Volume per atom of SiO2 (P4_32_12) as a function of strain along [100] under uniaxial stress

The target is a volume per atom of 14.633 Å³ for SiO2 (P4_32_12), with a tolerance of 0.030 Å³. The setting varied is strain along [100] under uniaxial stress, and each point is calculated with PBEsol in Quantum ESPRESSO. Only -1.5, -0.75, 0, +0.75 and +1.5 % can be used as settings for the runs.

At 0 %, the first calculation yields 14.754 Å³.

The value so far is too high. Since stretching a crystal usually gives it more volume, the next run uses -0.75 %, which gives 14.650 Å³.

With the result this close to 14.633 Å³, within the tolerance, no further runs are needed. The search took two runs.